The task: find among 12 crystals that contain magnesium one whose maximum zone-centre phonon frequency without LO shift is 750 cm⁻¹, within 10 cm⁻¹. I worked through the candidates one at a time with LDA in VASP 6.6.1. Earlier calculations already give the volume per atom of each candidate, and I have collected them in the table below.

| candidate | structure | volume per atom (Å³) |
|---|---|---|
| NaMgP | P6_3mc | 23.5 |
| Mg2SiGeO6 | R3 | 9.1 |
| MgBe2As2 | P-3m1 | 15.3 |
| MgZnSeS | P3m1 | 21.8 |
| MgZnO2 | P4/mmm | 9.2 |
| MgBe2P2 | P-3m1 | 13.8 |
| Mg6ZnCdO8 | Cmmm | 9.6 |
| LuMg | CsCl type | 23.8 |
| MgZn2Se3 | Imm2 | 22.9 |
| Mg2SeS | P3m1 | 23.6 |
| Mg3TeS2 | P3m1 | 25.1 |
| MgZn2Te3 | Imm2 | 28.8 |

For crystals that contain magnesium, earlier results show a clear tendency: a larger volume per atom mostly comes with a lower maximum zone-centre phonon frequency without LO shift. I let this guide the choice. The search opens with NaMgP, whose maximum zone-centre phonon frequency without LO shift turns out to be 374 cm⁻¹. Falling short of the target, I turned to a crystal with a smaller volume per atom, Mg2SiGeO6 at 9.1 Å³. It gives 748 cm⁻¹. So this is the crystal the search was meant to find.